The density of Al3InN4 (P6_3mc) as we varied the biaxial strain in the (0001) plane

We wanted to find the biaxial strain in the (0001) plane at which Al3InN4 (P6_3mc) had a density of 4.343 g/cm³, give or take 0.009 g/cm³. For that we ran PBEsol in VASP. Only the settings 0, +1, +2 and +3 % are admissible for the calculations.

We started at 0 % and got 4.516 g/cm³. At this point the value was too high. We knew that stretching a crystal usually lowers its density, so we moved to +1 %, which gave 4.454 g/cm³. We drew a straight line through the last two points, which hit the target near +2.8 %. We ran at +3 %, the closest setting we had, and got 4.338 g/cm³. This result was close enough to the target of 4.343 g/cm³, and the search ended after three runs.